Among 12 crystals that contain caesium, the aim is a band gap of 6.379 eV within 0.200 eV. Candidates are calculated one after another with HSE06 in VASP 6.6.1. Before these calculations, all structures had been relaxed with PBEsol.

The mean atomic mass, already known, is listed for each candidate below.

```
candidate	structure	mean atomic mass (u)
CsKMnF4	I4mm	43
Cs2InAgBrCl5	I4mm	75
CsAlSiO4	Pna2_1	36
CsK3SeS5	Cm	49
Cs2AgBiCl6	Fm-3m	80
CsHfSb	P4/nmm	144
CsRbI2	P4/mmm	118
CsZn4Sb2As	P4/mmm	89
CsFeSb	P4/nmm	104
CsK3Se5S	P1	68
Cs3LiGe4	Pnma	87
Cs2AgBiF6	Fm-3m	70
```

Among crystals that contain caesium, a higher mean atomic mass has mostly gone with a smaller band gap in earlier results, and the search uses this as a guide.

A first calculation, for CsK3Se5S, yields a band gap of 1.683 eV. The next candidate, CsAlSiO4, has a lower mean atomic mass (36 u), as the last result was too low. It gives 6.447 eV. That is close enough to 6.379 eV, so the search stops after two runs.